## Exercise: the change in volume per atom of WP2 (C2/m) as a function of the pressure

Using VASP and r2SCAN, we search for the pressure at which WP2 (C2/m) reaches a change in volume per atom of -0.8 % within 0.1 %. Calculations are available only at the following settings: 1.5, 3, 4.5 and 6 GPa.

We begin at 3 GPa and obtain -1.5 %. So far the value is below the target. A second point at 1.5 GPa gives -0.8 %. We have reached the target of -0.8 % within the tolerance, so we stop.